The task was to set the biaxial strain in the (100) plane so that TiCu (P4/nmm) had a minimum optical phonon frequency of 191.5 cm⁻¹, within 0.3 cm⁻¹. Calculations with GAM in VASP 6.6.1 answered it. The available settings were -2.4, -1.2, 0, +1.2 and +2.4 %. No others could be used.

At 0 %, the first run gave 191.0 cm⁻¹. This was too low. With one run only, the direction was unknown. A run at +1.2 % gave 186.8 cm⁻¹. That moved away from the target. So the next run was at -1.2 %, on the other side. It gave 191.7 cm⁻¹. The result was close enough to the target of 191.5 cm⁻¹. The search ended after three runs.

The table shows each run in turn, from the first to the last.

```
strain (%),min. optical phonon at Γ (cm⁻¹)
0,191.0
1.2,186.8
-1.2,191.7
```